Among 11 crystals that contain nitrogen, which one has an elastic constant C11 of 373.6 GPa, within 10.0 GPa? Calculations with PET-OMat-S in UPET check one candidate at a time.

The table below gives the formation energy for each candidate. The values come from earlier calculations.

| candidate | structure | formation energy (eV/atom) |
|---|---|---|
| Zr2Nb3C2N3 | R3m | -1.12 |
| Al2In3P4N | R3m | -0.25 |
| AlBAsN | R3m | -0.58 |
| GaAlN2 | P3m1 | -0.99 |
| V5C2N3 | R-3m | -0.81 |
| Ba3Sr3V2N6 | P-6 | -0.89 |
| YSc4N5 | R-3m | -1.90 |
| ScGa5N6 | P-4m2 | -0.68 |
| LaGa2N3 | P-3m1 | -0.27 |
| HfV2CN2 | I4/mmm | -0.94 |
| TaAlN2 | P-6 | -0.80 |

The rule for crystals that contain nitrogen is simple. A higher formation energy mostly comes with a lower elastic constant C11. So formation energy guides the search. Start with HfV2CN2. The result is 431.4 GPa. Above the target. The next candidate, TaAlN2, has a higher formation energy of -0.80 eV/atom. It gives 370.0 GPa. This crystal matches the target. The search ends.